Using PBEsol in VASP, I search for the pressure at which the mean nearest-neighbour distance of Sr2VFeO6 (P4/mmm) equals 2.0018 Å, within 0.0040 Å. I can only run the calculation at the following settings: 0, 4, 8 and 16 GPa.

A run at 8 GPa comes first, and it yields 2.0123 Å. My result is too high at this point. Since pressure usually brings the atoms closer together, the next setting should be 16 GPa. It gives 1.9914 Å. No setting meets the tolerance. The target of 2.0018 Å lies between the results for 8 GPa and 16 GPa, which are neighbours, but neither is close enough. The closest is 16 GPa, with 1.9914 Å. A straight line between the two results reaches the target at about 12.0 GPa.